# On the biaxial strain in the (001) plane required for a prescribed Fermi velocity of Nb (bcc)

This study seeks the biaxial strain in the (001) plane that brings the Fermi velocity of Nb (bcc) to 5.485 ×10⁵ m/s, within 0.006 ×10⁵ m/s, by means of optB88-vdW calculations with CP2K 2026.2. The available runs are restricted to settings of -1, 0, +1 and +2 %.

An initial calculation at +2 % yields 5.367 ×10⁵ m/s.

A result that is too low at the outermost setting leaves only one direction open. The subsequent run therefore used +1 %, for which the value was 5.395 ×10⁵ m/s.

Moving further in the same direction, a run at -1 % is performed, giving 5.487 ×10⁵ m/s.

The result agrees with the target of 5.485 ×10⁵ m/s within the tolerance, which concludes the search.

The interpolated setting for exactly 5.485 ×10⁵ m/s is approximately -0.96 %.